# Notes on share of Ag replaced by In and the target lattice parameter c of Ag (hcp)

Target: a lattice parameter c of 4.7921 Å for Ag (hcp), within 0.0060 Å. To get there, the share of Ag replaced by In is changed and each run is calculated in the unnamed code with HSE03. We can set up runs at 0, 37.5, 50 and 87.5 % and at no other setting.

First run at 0 %: 4.7778 Å.

First run used the outermost setting, and the value was too low. That leaves settings on one side only. Next: 50 %, which gives 5.0793 Å.

Since the target falls between 0 % and 50 %, the next run is at 37.5 %, between them: 4.7931 Å.

Close enough to 4.7921 Å. Stopped after three runs.